At what strain along [0001] under uniaxial stress does the density of Al2O3 (R3m) reach 3.906 g/cm³ within 0.005 g/cm³? Runs with rigid-ion Morse in LAMMPS settle this. Calculations are available only at -2.4, -1.2, 0, +1.2 and +2.4 %, so the answer must be chosen from these settings.

A first calculation at 0 % yields 3.853 g/cm³. Because stretching a crystal usually lowers its density, a value that is too low calls for a move to -1.2 %. That setting gives 3.880 g/cm³. From a linear estimate based on the last two runs, the target should lie near -2.4 %. The run at -2.4 %, the nearest available setting, gives 3.904 g/cm³. This meets the target of 3.906 g/cm³ within the tolerance, and no further runs are needed.